The aim is to find the pressure at which Sn (I4_1/amd) has a lattice parameter a of 5.7865 Å to within 0.0040 Å, using PBEsol in the unnamed code. Only 0, 1, 2 and 3 GPa can be used as settings for the runs.

We started at 0 GPa, which gives 5.8178 Å. Pressure usually shortens the lattice parameters, as is well established. With the value too high, the search moves to 1 GPa and obtains 5.7864 Å. That meets the tolerance, and the search finishes after two runs.